Target density of VSi5C6 (P-4m2) and the corresponding pressure

This memo sets out a search for the pressure giving VSi5C6 (P-4m2) a density of 3.610 g/cm³ within 0.007 g/cm³, using PBEsol calculations in VASP. Runs are limited to 0, 2.5, 5, 7.5 and 10 GPa, and no intermediate settings are available.

We began at 0 GPa, which gives 3.464 g/cm³. It is known that pressure raises the density. As the present value is too low, the next run uses 2.5 GPa, which returns 3.504 g/cm³. A straight line through the last two runs reaches the target at about 9.1 GPa. The nearest available setting is 10 GPa, which gives 3.614 g/cm³. This meets the target of 3.610 g/cm³ within tolerance. The search is complete after three runs.

All calculations referred to above are set out below in the order performed.

| pressure (GPa) | density (g/cm³) |
|---|---|
| 0 | 3.464 |
| 2.5 | 3.504 |
| 10 | 3.614 |